**Control of electron affinity in SiGe (wurtzite) by thickness of a hydrogen-capped film with (10-10) faces**

Calculations with HSE06@PBE in GPAW are used to find the thickness of a hydrogen-capped film with (10-10) faces that brings the electron affinity of SiGe (wurtzite) to 3.35 eV within 0.01 eV. Prior to these calculations, all structures were relaxed with PBEsol. Calculations are available only at the following settings: 6.8, 10.2, 13.6 and 16.9 Å.

The first run, at 6.8 Å, gives 3.22 eV. The first run used the setting at one end of the available range, and its result was too low. Only settings on one side therefore remain, and the next run uses 13.6 Å. It gives 3.36 eV. The result is close enough to the target, and the search stops after two runs.